# Searching crystals of space group R-3m that contain sulfur for a target density of states near the Fermi level

Among 11 crystals of space group R-3m that contain sulfur, we look for a density of states near the Fermi level of 0.597 states/eV per atom within 0.010 states/eV per atom. Candidates are run one after another with PBEsol in VASP. Below, each candidate is listed with its mean nearest-neighbour distance from earlier calculations.

| candidate | mean nearest-neighbour distance (Å) |
|---|---|
| VGaS2 | 2.40 |
| TiNbS4 | 2.45 |
| Co3Ge2S2 | 2.24 |
| Bi2P2S3 | 2.68 |
| ZrTiS4 | 2.48 |
| Cd2SeS | 2.75 |
| Sc2Ni3S2 | 2.30 |
| Al2TeS | 2.68 |
| LiMoS2 | 2.47 |
| Zr2SN | 2.37 |
| InCo3BiS2 | 2.30 |

The choice is guided by earlier results for crystals of space group R-3m that contain sulfur: where the mean nearest-neighbour distance is larger, the density of states near the Fermi level is mostly lower.

1. Starting from Al2TeS, the calculated density of states near the Fermi level is 0.422 states/eV per atom.
2. With the result too low, we turn to TiNbS4, which has a smaller mean nearest-neighbour distance (2.45 Å). Result: 0.598 states/eV per atom.

That matches the target of 0.597 states/eV per atom, and the search among crystals stops here.